# Adjusting the thickness of a film with (010) faces to set the electron affinity of ZnCdSe2 (Cm)

The task here is to find the thickness of a film with (010) faces at which the electron affinity of ZnCdSe2 (Cm) comes to 3.705 eV, within 0.030 eV. We answer it by calculation with HSE06 in VASP. Before these calculations were made, the structures were relaxed with PBEsol, a different method. Only a discrete set of settings can be examined here, namely 4.1, 6.2, 8.3 and 10.3 Å.

We begin at 6.2 Å and obtain 3.472 eV. This is too low, and a single run does not tell us in which direction to move, so a second run is made at 10.3 Å. It gives 3.696 eV. With this result inside the tolerance, the search is complete. It took two runs.